The search covers 9 films with (100) faces that contain silicon. The goal is a work function within 0.1 eV of 4.3 eV, computed with PBEsol in SIESTA 5.4.2 for one candidate after another.

The mean nearest-neighbour distance of every candidate is known from earlier calculations and listed below.

| candidate | crystal structure | film | mean nearest-neighbour distance (Å) |
|---|---|---|---|
| TiNiSi2(100) | Pmn2_1 | 5.7 Å | 2.3998 |
| PdPtSi(100) | I-4m2 | 10.1 Å | 2.4194 |
| CaNi2Si2(100) | I4/mmm | 5.9 Å | 2.3803 |
| Pt2SiSn(100) | Pmn2_1 | 3.6 Å | 2.4564 |
| CoNiSi4(100) | C2/m | 12.3 Å | 2.2916 |
| SrCdSi3(100) | I4mm | 7.0 Å | 2.6515 |
| NiSi2P3(100) | Imm2 | 10.5 Å | 2.2278 |
| ZrTiSi2(100) | Pmn2_1 | 5.6 Å | 2.4945 |
| TiSi(100) | Pnma | 9.7 Å | 2.4484 |

In earlier results on films with (100) faces that contain silicon, the work function was mostly smaller for those with a larger mean nearest-neighbour distance. This trend guides the choice. For ZrTiSi2(100), the first candidate, the calculated work function is 3.7 eV. This is too low, so the next candidate has a smaller mean nearest-neighbour distance: TiNiSi2(100), at 2.3998 Å. It gives 4.3 eV. The result meets the target, so this crystal ends the search.